Objective: identify which of 10 crystals that contain molybdenum has a volume per atom of 15.086 Å³, within 0.200 Å³. The volume per atom is calculated with AM05 in SIESTA 5.4.2, one candidate at a time.

Each candidate's mean atomic mass is available in advance, as listed:

| candidate | structure | mean atomic mass (u) |
|---|---|---|
| ZrWMo2N4 | P2/m | 65.4 |
| NbMoSiC | Pmm2 | 57.2 |
| WMo | CsCl type | 139.9 |
| TiNbMo2 | Cmmm | 83.2 |
| MoAs2 | I4/mmm | 81.9 |
| PtMo3 | Pm-3n | 120.7 |
| NiRuWMo | Pmm2 | 109.9 |
| MoSi2 | I4/mmm | 50.7 |
| AlMo3 | Fm-3m | 78.7 |
| CrMoN2 | P4/mmm | 44.0 |

Guide for crystals that contain molybdenum: a higher mean atomic mass mostly means a larger volume per atom, according to earlier results.

The search starts with TiNbMo2, which gives 15.909 Å³. Since the value exceeds the target, ZrWMo2N4 is chosen next for its lower mean atomic mass of 65.4 u. Result: 10.315 Å³. From a straight line through the two latest results, the target corresponds to a mean atomic mass of about 80.6 u. The next candidate is MoAs2, at 81.9 u, with a result of 16.774 Å³. By a linear estimate from the last two results, the target lies at a mean atomic mass near 77.6 u. AlMo3, at 78.7 u, is the closest remaining candidate and gives 15.062 Å³. This crystal satisfies the requirement, so no further candidates are checked. Total: four runs.